We run the unnamed code with PBEsol at several values of the biaxial strain in the (0001) plane until the volume per atom of BaSrTi2O6 (R3m) lies within 0.040 Å³ of 12.560 Å³. Runs are possible only at -2, -1, 0, +1 and +2 %, and the search therefore stays within this set.

We begin with a run at 0 %. It gives 12.247 Å³.

The current value is too low. Since stretching a crystal usually gives it more volume, the search moves to +2 %, which gives 12.640 Å³.

The target lies between the results at 0 % and +2 %, so we run next at +1 %, between them. It gives 12.438 Å³.

Between the adjacent settings +1 % and +2 % the result passes the target of 12.560 Å³, but neither value is close enough. The best available is +2 %, which gives 12.640 Å³. A linear estimate puts the target at about +1.6 %.